**Which of the crystals of space group Pm-3m has the wanted elastic constant C44**

Among 10 crystals of space group Pm-3m, a crystal with an elastic constant C44 of 78.00 GPa, within 3.00 GPa, is sought. Each elastic constant C44 comes from a PBE calculation in SIESTA 5.4.2, done one candidate after another. Values of the volume per atom from earlier calculations are collected below for all candidates.

| candidate | volume per atom (Å³) |
|---|---|
| BaCd3S4 | 24.6 |
| K3AuO | 29.7 |
| La3InC | 29.2 |
| Sc3SnC | 18.7 |
| Sc3GeSn | 25.4 |
| La3AlN | 26.9 |
| Mg3GaP | 23.6 |
| Mg3GaN | 16.2 |
| Mg3GaC | 17.5 |
| Sc3TlC | 19.0 |

The choice is guided by earlier results for crystals of space group Pm-3m: those with a larger volume per atom mostly have a lower elastic constant C44. Starting with La3InC, the elastic constant C44 comes out as 36.63 GPa. Since the result is too low, Sc3TlC is chosen for its smaller volume per atom (19.0 Å³). It gives 80.99 GPa. At 80.99 GPa, Sc3TlC meets the target. In total, two runs were made.